The question was at which share of C replaced by B the volume per atom of Hf2Nb4C5 (C2) reached 13.814 Å³, within 0.060 Å³. It was answered with PBE calculations in VASP 6.6.1. Runs were available for 0, 40, 60, 80 and 100 %, and only for these.

The search began at 80 %, which gave 13.565 Å³. Since the result was too low and a single run gave no direction, a second run followed at 100 %. The result was 13.817 Å³. The search ended here, since the result was within the tolerance. Interpolated between the runs, exactly 13.814 Å³ would have been reached at about 99.8 %.